Which of 10 crystals with the wurtzite structure has a band gap of 2.30 eV, within 0.10 eV? We calculate the band gap for one candidate at a time. Each run uses revTPSS in VASP. The crystal structures were relaxed beforehand with r2SCAN.

Each candidate comes with a known mean atomic mass. Here are the values.

```
candidate,mean atomic mass (u)
NbN,53
MgSe,52
HgSe,140
AlN,20
HgTe,164
CdTe,120
GeC,42
InSb,118
CdSe,96
ZnS,49
```

For crystals with the wurtzite structure, earlier results link two properties. A higher mean atomic mass mostly comes with a smaller band gap. We pick candidates with this in mind. The first calculation is for HgTe. It gives 0.00 eV. The last result is too low. We therefore try CdSe, whose mean atomic mass of 96 u is lower. This gives 0.81 eV. We are below the target. Next is ZnS, with a lower mean atomic mass of 49 u. Its result is 2.36 eV. The value agrees with 2.30 eV within the tolerance. So this crystal is the one we wanted.